This search goes through 9 crystals that contain mercury, calculating one formation energy at a time with PET-OMAD-S+D3(BJ) in UPET 0.3.1, until one comes within 0.020 eV/atom of -0.207 eV/atom. We already have the mean atomic mass for all candidates, as listed below.

| candidate | structure | mean atomic mass (u) |
|---|---|---|
| MgBeHgS3 | P3m1 | 55.01 |
| Hg4Te2SeS | Aem2 | 146.07 |
| Hg5Te2Se2S | R3m | 144.82 |
| ZnHgS2 | P3m1 | 82.52 |
| Mg2Cd3Hg3Se8 | P222 | 101.21 |
| Cd2Hg2Te3S | Pm | 130.11 |
| Hg6SeS5 | P-4m2 | 120.23 |
| ZnHg2Te3 | Imm2 | 141.56 |
| Zn3CdHg2Te3Se3 | P31m | 110.79 |

In earlier results for crystals that contain mercury, the mean atomic mass and the formation energy mostly rise together, so a higher mean atomic mass points to a higher formation energy. This guides the choice.

1. For Zn3CdHg2Te3Se3, the first candidate, the calculated formation energy is -0.252 eV/atom.
2. The value lies below the target. We therefore choose a crystal with a higher mean atomic mass, namely Hg6SeS5 (120.23 u), which gives -0.215 eV/atom.

Since this is close enough to -0.207 eV/atom, we have found the crystal and stop here after two runs.